# Matching of a target ionisation energy within a set of films with (11-20) faces

Calculations with r2SCAN in VASP 6.6.1 are used to find, among 13 films with (11-20) faces, a crystal whose ionisation energy equals 6.616 eV to within 0.100 eV. Only one candidate is calculated at a time. All calculations were performed on structures previously relaxed with PBEsol.

The following table lists the band gap of the candidates as determined in earlier calculations.

```
candidate,crystal structure,film,band gap (eV)
LiCrPBr(11-20),P3m1,7.0 Å,0.4
GeSn4Te5(11-20),R-3m,4.4 Å,0.7
AlGaPN(11-20),P3m1,8.7 Å,1.1
MgCdS2(11-20),–,"8 Å, S at the surface",2.9
SnPbSeS(11-20),R3m,4.2 Å,1.6
Ga3AsP2(11-20),P3m1,7.8 Å,1.4
La2MgHfSO5(11-20),–,"11 Å, S at the surface",3.5
In3SbPN(11-20),P3m1,8.1 Å,0.3
AlAs(11-20),wurtzite,8.0 Å,2.0
Y3Al3S2O7(11-20),–,"8 Å, S at the surface",3.6
AlGaSbAs(11-20),R3m,8.3 Å,1.0
Cd5SeS4(11-20),R3m,4.2 Å,2.4
AlInAsP(11-20),R3m,6.1 Å,0.7
```

For films with (11-20) faces, a larger band gap has been found in earlier results to go mostly with a higher ionisation energy, and the selection was guided accordingly.

Starting with La2MgHfSO5(11-20), a value of 7.273 eV is obtained.

This result is too high, so a crystal with a smaller band gap is taken next: MgCdS2(11-20), with a band gap of 2.9 eV. It gives 6.568 eV.

This crystal is thus the one sought, and no further candidates were calculated. In total, two runs were made.